Search over biaxial strain in the (11-20) plane for a target volume per atom of GeSn3C2 (P6_3mc)

For GeSn3C2 (P6_3mc), the biaxial strain in the (11-20) plane is sought at which the volume per atom equals 19.1 Å³ to within 0.1 Å³. The runs were made in UPET 0.3.1 with PET-OMAD-S. Only the settings -1.5, 0, +1.5 and +3 % are available for the runs.

A first run was made at 0 %, giving 19.4 Å³.
With the value so far being too high, the search is moved towards −1.5 %, because stretching a crystal usually gives it more volume. This run gives 19.1 Å³.
The result lies within the tolerance of the target, and no further runs are made. In total, two runs were required.